# Locating a desired minimum direct gap among crystals that contain germanium

This search covered 11 crystals that contain germanium and sought a minimum direct gap of 4.9 eV, within 0.1 eV. Each candidate was calculated individually with PBE using VASP 6.6.1.

Prior calculations supplied the mean nearest-neighbour distance for the candidates, which is tabulated as follows.

```
candidate    structure  mean nearest-neighbour distance (Å)
CaSiGe2S5           Cm                               2.3849
ZnGeO2          Cmc2_1                               1.9109
Si3Ge3N8           P-6                               1.7750
Mg2TiGeO6           Cc                               1.8327
Sc2GeSnO7           Cm                               1.8957
Zr2SiGeO8         Imm2                               1.8753
Si2GeN4           Imma                               1.8379
LiGeBO4            I-4                               1.6025
Ge4SnTe3Se2       I4mm                               2.7527
Y2GeS4           I-4m2                               2.7148
Si4GePbN8           Pm                               1.7798
```

Previous results on crystals that contain germanium showed the mean nearest-neighbour distance and the minimum direct gap mostly moving in opposite directions, those with a larger mean nearest-neighbour distance having a smaller minimum direct gap. This guided the search.

The first candidate was Mg2TiGeO6, with a calculated minimum direct gap of 3.6 eV.

Since the value fell short of the target, the next candidate was chosen with a smaller mean nearest-neighbour distance. The calculation for LiGeBO4 (1.6025 Å) yielded 4.9 eV.

This value fell within the tolerance, so the crystal was accepted and the search was concluded.